Among 14 crystals of three elements, the search is for a crystal with a minimum direct gap of 0.820 eV, within 0.200 eV, and the candidates are taken one by one and calculated with WC using SIESTA. The formation energy of each candidate, known from earlier calculations, is listed in the following table.

```
candidate              formation energy (eV/atom)
SrZrO3 (R-3c)                               −3.48
TiCoBi (half-Heusler)                       −0.24
CaHI (P6_3/mmc)                             −1.32
LiBeBi (P4/nmm)                             −0.04
NbVO5 (Cm)                                  −2.56
ScIn3O6 (R3)                                −2.12
BaSrF4 (P4/mmm)                             −4.06
ZnGeO2 (Pmc2_1)                             −1.38
RbIO3 (R3m)                                 −0.94
ZrHfO4 (P-4m2)                              −3.65
Ti3Se2O4 (C2)                               −2.29
BaCu2Se2 (I4/mmm)                           −0.92
CaLiSb (P4/nmm)                             −0.99
Ta3VO10 (Pm)                                −2.84
```

The choice of candidates is guided by earlier results for crystals of three elements, in which the minimum direct gap is mostly smaller where the formation energy is higher.

Starting with BaCu2Se2, the calculation gives a minimum direct gap of 0.376 eV.

Since this is too low, a crystal with a lower formation energy is taken next: CaHI, with a formation energy of −1.32 eV/atom, which gives 3.348 eV.

A linear estimate from the two latest results gives a formation energy of about −0.98 eV/atom for the target, and CaLiSb, which at −0.99 eV/atom comes nearest among the remaining crystals, gives 0.853 eV.

The search therefore ends with this crystal, which matches the target of 0.820 eV after three runs.